### Matching a prescribed maximum lasting d-shell moment within crystals that contain germanium

Calculations with PBEsol+DMFT in w2dynamics 1.1.5 on the bands of Quantum ESPRESSO 7.5, carried out for one candidate at a time, are used to find which of 8 crystals that contain germanium has a maximum lasting d-shell moment of 0.129 μB within 0.030 μB. The crystal structures were relaxed beforehand with r2SCAN. The calculations assume a paramagnet at 600 K.

Values of maximum instantaneous d-shell moment for the candidates, obtained in earlier calculations, are collected in the table below.

\begin{tabular}{lrr}
\hline
candidate & structure & max. instantaneous moment of a d shell (μB) \\
\hline
CaCo2Ge2 & I4/mmm & 1.4 \\
Ti3GeC2 & P6\_3/mmc & 1.5 \\
TiGeO4 & F-43m & 1.2 \\
TiTaV2Ge2 & P4mm & 1.8 \\
ZrFe6Ge4 & R-3m & 2.2 \\
FeGe & P2\_13 & 1.9 \\
Ni4Si5Ge3 & P-43m & 1.0 \\
Ti2Pd3MoGe3 & Amm2 & 1.8 \\
\hline
\end{tabular}

In earlier work on crystals that contain germanium, crystals with a larger maximum instantaneous d-shell moment were mostly found to have a larger maximum lasting d-shell moment. The search uses this tendency to select candidates. ZrFe6Ge4 is taken first and gives 1.607 μB. A result above the target calls for a crystal with a smaller maximum instantaneous d-shell moment. The next candidate, TiGeO4 (1.2 μB), gives 0.000 μB. By a linear estimate, the target corresponds to a maximum instantaneous d-shell moment of about 1.3 μB. CaCo2Ge2, whose maximum instantaneous d-shell moment of 1.4 μB is nearest among the remaining candidates, yields 0.110 μB. The result matches the target of 0.129 μB within the tolerance, so this is the crystal that was looked for.